### Searching crystals of space group Im-3 for a given formation energy

We search 12 crystals of space group Im-3 for a formation energy of −0.52 eV/atom, within 0.02 eV/atom, calculating one candidate after another with PBEsol in GPAW 26.7.0. We already have the mean nearest-neighbour distance for all candidates from earlier calculations. Here they are.

```
candidate	mean nearest-neighbour distance (Å)
Al12Mo	2.7153
Ga12Mo	2.7466
Al12W	2.7193
Ga12W	2.7534
TiAl12	2.7454
LaRu4Sb12	2.6535
TiGa12	2.7737
LaRu4P12	2.3501
LaRu4As12	2.4838
NbAl12	2.7556
YOs4P12	2.3596
TaAl12	2.7589
```

In earlier results for crystals of space group Im-3, the formation energy was mostly higher where the mean nearest-neighbour distance was larger. This tells us which candidate to try next.

Starting with LaRu4Sb12, we get −0.38 eV/atom. Too high, which points to a smaller mean nearest-neighbour distance. LaRu4As12, at 2.4838 Å, gives −0.51 eV/atom. So this crystal is the one we were looking for.